Using PBE in GPAW, the minimum direct gap is calculated for candidates from a set of 12 crystals of space group Pnma that contain oxygen, one after another, until one reaches 5.674 eV within 0.200 eV. Before these calculations, the structures had been relaxed with PBEsol.

Before the search, the mean atomic mass of all candidates is known. The values are given below.

```
candidate  mean atomic mass (u)
Al2SnO5                      32
GaHO2                        26
YAlO3                        33
SnTeO4                       52
SiO2                         20
V2PbO6                       45
MgSiO3                       20
TiO2                         27
Cu2HIO                       54
CdSnO3                       56
SnSO4                        36
YHO2                         30
```

The choice is guided by earlier results for crystals of space group Pnma that contain oxygen, in which a higher mean atomic mass was mostly accompanied by a smaller minimum direct gap.

The first candidate is Al2SnO5, whose minimum direct gap comes out as 2.653 eV. Because the last result is too low, the search moves to a crystal with a lower mean atomic mass, namely SiO2 (20 u). The result is 5.690 eV. That result is within the tolerance, so this is the crystal that was sought.